The task is to determine the strain along [001] under uniaxial stress that brings the band gap of Al2Ga2SnO8 (C2/m) to 4.423 eV within 0.010 eV. All runs use mBJ in VASP. The crystal structures were relaxed beforehand with a different method, PBE. The set of permitted settings is 0, +1, +2 and +3 %. Runs outside this set are not possible.

Starting at +1 %, the calculation gives 4.400 eV. The result is below the target. A second run at 0 % is needed to see which way to go, and it gives 4.460 eV. The results for the adjacent settings 0 % and +1 % enclose 4.423 eV, yet each lies outside the tolerance. The closest result belongs to +1 % and amounts to 4.400 eV. Joining the two results by a straight line gives an estimate of about +0.6 % for the target.